## Search over pressure for a specified lattice parameter a of AlBN2 (Pmmn)

The question is at which pressure the lattice parameter a of AlBN2 (Pmmn) reaches 2.7633 Å, within 0.0007 Å. Calculations with rev-vdW-DF2 in VASP are used to answer it. The accessible settings are limited to 0, 1.5, 3 and 6 GPa, and the answer is therefore confined to these values.

The initial run at 0 GPa returned 2.7685 Å. Given that pressure usually shortens the lattice parameters, a value that is too high indicates on which side the next setting should lie. Accordingly, 3 GPa was chosen and gave 2.7614 Å. According to a linear estimate based on the last two runs, the target lies at about 2.2 GPa. The nearest possible setting is 1.5 GPa, and it gave 2.7648 Å. No available setting gives a result within the tolerance. The two settings on either side of the target of 2.7633 Å are 1.5 GPa and 3 GPa, and the closer of them is 1.5 GPa, which gave 2.7648 Å. Linear interpolation between their results indicates a setting of about 2.2 GPa.